The aim is a mean nearest-neighbour distance of 2.5613 Å for ZrTiSi2 (Pmn2_1), with a tolerance of 0.0030 Å. The required biaxial strain in the (010) plane is located by a series of PET-OMat-S calculations in UPET 0.3.1. The settings considered here are restricted to -0.8, 0, +0.8 and +1.6 %.

At 0 %, a value of 2.5442 Å is obtained. It is known that stretching a crystal usually moves its atoms apart. With the current value too low, the calculation was therefore repeated at +0.8 %, which yielded 2.5562 Å.

Since the target was approached but not reached, the setting is moved further, to +1.6 %, resulting in 2.5691 Å. No setting was found that meets the target. The results for +0.8 % and +1.6 %, which are adjacent, enclose 2.5613 Å, yet both lie outside the tolerance. The nearest value, 2.5562 Å, is obtained with +0.8 %, and a straight line between the two results reaches the target at roughly +1.12 %.